# Finding the biaxial strain in the (100) plane that gives LiBeAs (P4/nmm) a chosen isotopically pure lattice thermal conductivity at 300 K

Aim of this experiment: find the biaxial strain in the (100) plane that brings the isotopically pure lattice thermal conductivity at 300 K of LiBeAs (P4/nmm) to 12.4 W/(m K) (tolerance 0.5 W/(m K)). Method: PBEsol, as implemented in GPAW 26.7.0. For this question, only the settings -3, -1.5, 0, +1.5 and +3 % are open to us in the runs.

Run 1 is made at 0 %. Result: 10.0 W/(m K).

The value is below the target. A single run does not show the direction, so we try +3 % next and obtain 6.1 W/(m K).

The last two runs, joined by a straight line, point to roughly -1.8 %. At -1.5 %, the nearest setting available, the result is 12.3 W/(m K).

This lies within the tolerance around the target of 12.4 W/(m K), so the search ends after three runs.